Suppose we need a Young's modulus of 365.01 GPa, within 10.00 GPa, and have 13 crystals that contain nitrogen to choose from. Using PET-OMAD-S in UPET, we calculate the Young's modulus of one candidate after another. Each candidate's volume per atom is known from earlier calculations and is shown below.

| candidate | volume per atom (Å³) |
|---|---|
| ScAlIn2N4 (Cmmm) | 11.240 |
| AlGa2BN4 (P3m1) | 9.810 |
| Al3In3P2N4 (P3m1) | 16.041 |
| Ti4NbN5 (R-3m) | 9.528 |
| In4PN3 (P-43m) | 17.701 |
| Zr2HfN3 (Cm) | 11.600 |
| Nb4C3N2 (C2/m) | 11.560 |
| Zr3Ta2Nb2N7 (R3m) | 11.012 |
| Zr2HfN3 (P-3m1) | 11.644 |
| Hf3Sn3N8 (R-3m) | 13.155 |
| Si2Ge3SnN8 (R-3m) | 9.914 |
| WMo2N3 (Cmc2_1) | 9.844 |
| Ti4CN3 (Pm-3m) | 9.411 |

In earlier results for crystals that contain nitrogen, the Young's modulus mostly falls as the volume per atom rises, so a larger volume per atom points to a lower Young's modulus. This guides our choice.

The calculation for Nb4C3N2, the first candidate, gives 384.49 GPa.

Too high. We pick a crystal with a larger volume per atom, Zr2HfN3 (P-3m1) (11.644 Å³), and get 358.28 GPa.

This crystal meets the target within the tolerance, and the search ends after two runs.